The question for Mg2Zn3Hg3S8 (P3m1) is which biaxial strain in the (0001) plane gives a minimum direct gap of 0.35 eV within 0.01 eV. Runs with PBE in VASP settle it. Calculations can be done at -2, -1, 0, +1 and +2 % only, which sets the resolution of the answer.

A first run at 0 % yields 0.43 eV. The first value is too high, and one point gives no direction. The run at +1 % returns 0.45 eV. Wrong direction: the next run goes to −1 %, on the opposite side, and yields 0.40 eV. A linear estimate from the last two runs puts the target near −3.0 %. We run at −2 %, the closest available setting, and obtain 0.35 eV. That meets the target of 0.35 eV within the tolerance. The search ends after four runs.